To find the biaxial strain in the (0001) plane at which ScCu3Se3 (R-3) had a minimum direct gap of 1.21 eV, within 0.02 eV, a series of r2SCAN+rVV10 calculations was run in VASP. The structures used here had previously been relaxed with r2SCAN. The calculations were restricted to the settings -1.5, 0, +1.5 and +3 %, and no other values were accessible.

At 0 %, the first run gave 1.10 eV. The value was too low. Since one run alone did not show which way to go, a second run followed at +1.5 %, giving 1.22 eV. This met the target within the tolerance, which concluded the search. By interpolation between the runs, the value of exactly 1.21 eV would have been obtained at about +1.37 %.